**Selection of a crystal by mean nearest-neighbour distance from crystals of space group I4/mmm**

Which of 13 crystals of space group I4/mmm comes to a mean nearest-neighbour distance of 2.5770 Å, within 0.0300 Å, was determined through successive MS-B86bl calculations in VASP, one candidate per run.

The candidates are listed below together with their known mean atomic masses.

```
candidate	mean atomic mass (u)
Nb3Cu4	76.13
FeSiGe	52.19
Zr3In	97.12
MgZr3	74.49
Ag8Sn	109.07
Ti3Cu4	56.83
In8CoCuPd2	104.49
Ta3Cu4	113.86
Sn3Te2Se	115.05
Al3Cu4	47.88
Tl4Bi3Sb	195.78
Au8Sn	188.27
Ba2IrO4	75.84
```

Among crystals of space group I4/mmm, a higher mean atomic mass has in earlier results mostly gone with a larger mean nearest-neighbour distance, which served as a guide in choosing the next candidate. Starting with Ag8Sn, the calculation gives a mean nearest-neighbour distance of 2.8924 Å. The result lies above the target, and the search moves to a lower mean atomic mass. For Ti3Cu4 (56.83 u) the calculation yields 2.5755 Å. This crystal is therefore the one that was sought, and the search ended there.